# Adjusting biaxial strain in the (001) plane to reach a set c-axis Drude plasma energy for Al2Cu (I4/mcm)

The biaxial strain in the (001) plane is sought at which Al2Cu (I4/mcm) has a c-axis Drude plasma energy of 8.922 eV (tolerance 0.010 eV). Runs are done with PBEsol in VASP. Calculations are restricted to the settings 0, +0.8, +1.6 and +2.4 %.

Starting at 0 %, the result is 9.115 eV. With +0.8 %, the next run gives 9.045 eV. This follows from the first run, which used the outermost setting and returned a value that was too high, so only one side of the range was left to search.

Fitting a straight line to the last two results puts the target near +2.21 %. A run at +2.4 %, the nearest available setting, yields 8.917 eV. The search ends here, since the result is close enough to the target. Total: three runs.

For reference, the following table gives every run made so far, in chronological order.

```json
[
  {"strain (%)": 0, "c-axis Drude plasma energy (eV)": 9.115},
  {"strain (%)": 0.8, "c-axis Drude plasma energy (eV)": 9.045},
  {"strain (%)": 2.4, "c-axis Drude plasma energy (eV)": 8.917}
]
```